This search seeks the thickness of a film with (100) faces for which the minimum direct gap of Al4GaP5 (I-4) equals 0.95 eV within 0.02 eV. All runs are PBEsol calculations in Quantum ESPRESSO. Only the settings 4.3, 8.6, 13 and 17.3 Å are available for calculation.

The search starts at 17.3 Å, which gives 1.11 eV. A value that is too high at the end of the range leaves only one direction open. This was the case for the first run. The next run used 13 Å. The calculation gave 1.02 eV. The direction was right, but the step was short. At 8.6 Å, further on, the result is 0.94 eV. This is within the tolerance. The search is complete.